Search over thickness of a film with (010) faces for the target electron affinity of Zn3HgS4 (Cm)

At which thickness of a film with (010) faces does the electron affinity of Zn3HgS4 (Cm) come to 4.12 eV, within 0.02 eV? Calculations with PBEsol in VASP answer this. The set of permitted settings is 3.9, 5.8, 7.7 and 9.6 Å. Runs outside this set are not possible.

Starting at 7.7 Å, the calculation gives 4.06 eV. The result is below the target. A second run at 9.6 Å is needed to see which way to go, and it gives 4.11 eV. This satisfies the tolerance, so no further runs are needed. Total: two runs.